I look among 15 crystals that contain sodium for one with a transverse speed of sound of 2.11 km/s, to within 0.08 km/s. Each candidate is calculated in turn with MACE-MPA-0+D3(BJ) in MACE. Table of volume per atom for the candidates, taken from earlier calculations:

| candidate | structure | volume per atom (Å³) |
|---|---|---|
| Na2BiSbO4 | C2 | 15.071 |
| NaLiTa2O6 | R3 | 11.404 |
| NaLiIn2Se4 | I-4 | 27.821 |
| NaSrIn3P4 | P-43m | 27.398 |
| Na2ZnSnO4 | P1 | 11.624 |
| NaLaZr2O6 | P4/mmm | 14.147 |
| NaLaTe2 | R-3m | 33.016 |
| Na4TiZn2SnSe6S2 | Cm | 24.136 |
| NaLiY2S4 | P-1 | 20.629 |
| Na4Zn2GeSnO8 | P-1 | 11.080 |
| Na2ScH4ClO4 | P4/nmm | 13.317 |
| Na2Al2SeS3 | C2 | 22.536 |
| Na2TaNbO6 | Fm-3m | 12.569 |
| BaNa2MgN2O8 | P-3 | 11.789 |
| Na2GaH4ClO4 | P4/nmm | 12.115 |

I go by a trend from earlier results for crystals that contain sodium: the ones with a larger volume per atom mostly have a lower transverse speed of sound. For Na2TaNbO6, the first candidate, the transverse speed of sound is 4.29 km/s. That is above the target. I move to a larger volume per atom and take NaLaTe2 (33.016 Å³), which gives 1.87 km/s. Too low. I switch to a smaller volume per atom, choosing NaLiIn2Se4 at 27.821 Å³: 1.53 km/s. Against the rule of thumb, NaLiIn2Se4 takes me further from the target. The volume per atom alone does not decide it, and I go on. Since the value is too low, I pick Na2Al2SeS3, whose volume per atom is smaller at 22.536 Å³. Result: 2.05 km/s. That is the one. I stop here.